## The minimum direct gap of crystals of two elements and how to select by it

Using LDA calculations in Quantum ESPRESSO 7.5, one crystal at a time, we look among 13 crystals of two elements for a minimum direct gap of 2.9 eV, within 0.2 eV. Before these calculations, the structures were relaxed with r2SCAN+D3(BJ), a different method.

The mean atomic mass is already known for every candidate and is listed in the table below.

| candidate | mean atomic mass (u) |
|---|---|
| ZrSe2 (CdI2 type) | 83 |
| SI (Aea2) | 79 |
| PBr3 (P6_3) | 68 |
| ZrI4 (P2/c) | 120 |
| H2O (I4_1/amd) | 6 |
| ZrF4 (Ccce) | 33 |
| MgI2 (CdI2 type) | 93 |
| ZnSe (wurtzite) | 72 |
| AlCl3 (C2/m) | 33 |
| CF4 (C2/c) | 18 |
| InSe (P6_3/mmc) | 97 |
| SeI (Aea2) | 103 |
| MgCl2 (Pmma) | 32 |

For crystals of two elements, earlier results indicate that mean atomic mass and minimum direct gap mostly run against each other. A higher mean atomic mass tends to mean a smaller value of minimum direct gap, and we let this steer the search.

1. The search opens with ZnSe, whose minimum direct gap is 1.1 eV.
2. Since the result is too low, we choose AlCl3, whose mean atomic mass of 33 u is lower. The calculation gives 5.0 eV.
3. The value lies above the target, so the next candidate should have a higher mean atomic mass. We take PBr3, with 68 u, and obtain 2.9 eV.

The result meets the condition, so this is the crystal sought, found after three runs.